We look for the share of Na replaced by Li at which Na (hcp) has a volume per atom of 24.3 Å³. A difference of 0.8 Å³ is allowed. The runs use r2SCAN in GPAW. The choice is limited to 0, 33.3, 83.3 and 100 %. A run at a setting in between is not possible.

Our first calculation is at 0 %. It yields 37.8 Å³.

The first setting lies at the end of the range. Its value is too high. So the search continues on the one side that is left, with 83.3 %. This gives 23.9 Å³. The value matches 24.3 Å³ within the tolerance, and no further run is needed.